## MgAl2O4 (spinel): finding the share of Al replaced by Ga that gives a chosen Debye temperature

This section determines the share of Al replaced by Ga at which MgAl2O4 (spinel) attains a Debye temperature of 854 K, with a tolerance of 10 K. All runs use HSE06 in VASP. The available runs are limited to 0, 25, 75 and 100 %.

At 75 %, the calculation yields 666 K. This is too low. One run does not show which way to go, so a second run follows at 25 %. It gives 784 K. The target is still ahead. The next setting, 0 %, gives 858 K. With this result the target is met within the tolerance. In total the search took three runs.

For reference, the next table records every run in this section. The rows follow the order in which the runs were made.

```json
[
  {"share replaced (%)": 75, "elastic Debye temperature (K)": 666},
  {"share replaced (%)": 25, "elastic Debye temperature (K)": 784},
  {"share replaced (%)": 0, "elastic Debye temperature (K)": 858}
]
```